### Search over biaxial strain in the (010) plane for a target effective hole mass in Al2GaInN4 (Pm)

Below, the biaxial strain in the (010) plane is varied for Al2GaInN4 (Pm) until its effective hole mass lies within 0.007 mₑ of 0.505 mₑ. The calculations were done in VASP 6.6.1 with PBEsol. Results can be looked up for the settings -2.4, -1.2, 0, +1.2 and +2.4 %, but not for any intermediate setting.

At −1.2 %, the first run gives 0.609 mₑ. That is too high, and one run alone does not show which way to go, so a second run is made at +1.2 %. It gives 0.507 mₑ. This is within the tolerance, so the search stops here.